Calculations with rigid-ion Morse in LAMMPS are used to find the biaxial strain in the (010) plane at which MgAl2O4 (Imma) has a maximum zone-centre phonon frequency without LO shift of 876.1 cm⁻¹, within 2.0 cm⁻¹. The available settings are limited to -1.2, 0, +1.2 and +2.4 %.

A value of 891.7 cm⁻¹ results from the initial run at −1.2 %. +1.2 % was chosen next and gave 860.1 cm⁻¹. It was selected because the first run, made at an extreme setting, gave a value that was too high, which leaves only the settings on one side. From a straight line through the two most recent results, the target is expected near 0.0 %. At 0 %, the closest available setting, 875.3 cm⁻¹ is obtained. The tolerance is met, and the search is concluded after three runs.